**Searching crystals of space group P3m1 that contain carbon for a wanted elastic constant C12**

Using MACE-MPA-0 in MACE, candidates among 13 crystals of space group P3m1 that contain carbon are calculated one by one until one has an elastic constant C12 within 8.00 GPa of 45.06 GPa.

From earlier calculations, the candidates have the formation energies shown in the table.

```
candidate    formation energy (eV/atom)
NbRuCN                           -0.128
Ti2SnCN2                         -0.592
AlWMoC                           -0.065
CdSiTeC                           0.593
Ta3Nb4WC4                        -0.511
Ta2Mo2CN3                        -0.548
TiNb4CN4                         -0.946
HfW5CN5                          -0.318
Zr3Ta3Al2C4                      -0.671
TiTa2SiC4                        -0.086
Si4GeC                            0.280
WMoGeC                            0.060
Si7GeC8                          -0.183
```

Since earlier results for crystals of space group P3m1 that contain carbon mostly pair a higher formation energy with a lower elastic constant C12, this trend directs the search. First comes AlWMoC. Its elastic constant C12 is 165.84 GPa. That is too high, so a crystal with a higher formation energy comes next: CdSiTeC, with a formation energy of 0.593 eV/atom. It gives 47.45 GPa. Here the crystal meets the target of 45.06 GPa, and no further candidates need checking.